## Formation energy across crystals that contain lithium

Using PBEsol in Quantum ESPRESSO, candidates from 16 crystals that contain lithium are calculated one after the other until one has a formation energy within 0.100 eV/atom of -2.400 eV/atom.

The table below collects the mean nearest-neighbour distance of each candidate, known from previous calculations.

| candidate | mean nearest-neighbour distance (Å) |
|---|---|
| LiAl (Fd-3m) | 2.7334 |
| Li6GaCu (P-6m2) | 2.6896 |
| Ca3LiMgB3N6 (R-3m) | 1.7191 |
| Li2CuI3 (P-3m1) | 2.8706 |
| NaLiMgGeO4 (C2/m) | 1.9884 |
| LiAlGe (half-Heusler) | 2.5770 |
| LiCdCu2 (P6_3/mmc) | 2.4953 |
| LiBO2 (P2_1/c) | 1.4992 |
| LiBTeSe (Pmm2) | 2.2518 |
| NaSr6LiIr2O12 (R32) | 2.1472 |
| LiAuSi2B2 (P-3m1) | 2.2249 |
| RbLiF2 (C2/c) | 2.0732 |
| LiFeF3 (P2_13) | 1.9587 |
| LiTa2CuO6 (R32) | 1.9682 |
| LiVMnO4 (Cmcm) | 1.8006 |
| LiBiO3 (R-3) | 2.1004 |

Earlier results for crystals that contain lithium show that those with a larger mean nearest-neighbour distance mostly have a higher formation energy. This guides the choice among the candidates. The search starts with LiFeF3, whose formation energy comes out at -2.252 eV/atom. The result lies above the target, so the search moves to a smaller mean nearest-neighbour distance. LiVMnO4, at 1.8006 Å, gives -2.164 eV/atom. Moving on, since the result for LiVMnO4 went away from the target and does not fit the tendency. The mean nearest-neighbour distance does not settle everything. With the value too high, Ca3LiMgB3N6 comes next for its smaller mean nearest-neighbour distance of 1.7191 Å, and it gives -1.140 eV/atom. This goes the wrong way, with Ca3LiMgB3N6 further from the target than the previous candidate. More than mean nearest-neighbour distance matters here, and the search carries on. With the value too high, LiBO2 comes next for its smaller mean nearest-neighbour distance of 1.4992 Å, and it gives -2.438 eV/atom. Close enough to -2.400 eV/atom. This crystal is the one, found after four runs.